### Volume per atom of ZrSnO3 (P4mm) as a function of strain along [110] under uniaxial stress

Which strain along [110] under uniaxial stress brings the volume per atom of ZrSnO3 (P4mm) to 14.132 Å³, within 0.005 Å³? PBEsol calculations in GPAW are made at several settings to find out. The available settings are limited to -1, -0.5, 0, +0.5 and +1 %.

The run at 0 % comes first and gives 14.150 Å³. So far the value was too high. The next setting, -0.5 %, lies on the side indicated by the fact that stretching a crystal usually gives it more volume. Its result was 14.129 Å³. The value is close enough to the target, so no further run is needed. The search took two runs.